## Finding the biaxial strain in the (11-20) plane that gives Se (P3_221) the wanted band gap

At which biaxial strain in the (11-20) plane does Se (P3_221) have a band gap of 0.53 eV? We accept a deviation of 0.01 eV. The calculations use PBE+D3(BJ) in GPAW 26.7.0. Pick the setting from this list: -2, -1, 0, +1 and +2 %. Other values cannot be run.

First we calculate at 0 %. This gives 0.42 eV.

The value is too low. We do not yet know the direction. A second run at -2 % gives 0.53 eV. This lies within the tolerance. The search took two runs.